Target: a lattice parameter c of 21.73 Å ± 0.05 Å for KYS2 (R-3m). Setting varied: pressure. Method: PBE, run in CP2K. Runs are possible only at the following settings: 0, 2, 4 and 6 GPa.

The first run, at 0 GPa, gives 22.13 Å. So far the value is too high, and pressure usually shortens the lattice parameters. Hence the next run uses 4 GPa. Result: 21.45 Å. The last two runs give a linear estimate of about 2.4 GPa. At 2 GPa, the nearest available setting, the result is 21.76 Å. The result is close enough to 21.73 Å, and the search is complete after three runs.

The runs above, listed in the order in which they were carried out:

```json
[
  {"pressure (GPa)": 0, "c (Å)": 22.13},
  {"pressure (GPa)": 4, "c (Å)": 21.45},
  {"pressure (GPa)": 2, "c (Å)": 21.76}
]
```